This search looks for the biaxial strain in the (0001) plane that brings the density of AlGaSbP (R3m) to 4.056 g/cm³, within 0.009 g/cm³, using PBE in VASP. Possible settings: -1, 0, +1 and +2 % only.

First run at 0 % gives 4.121 g/cm³. Current result too high, and stretching a crystal usually lowers its density, so the search moves to +2 %. Result: 3.995 g/cm³. The last two runs give a linear estimate of about +1.0 %. Nearest available: +1 %, with 4.058 g/cm³. The search ends with this run, as the result lies within the tolerance.

Full run list, in order:

```
strain (%)  density (g/cm³)
0                     4.121
2                     3.995
1                     4.058
```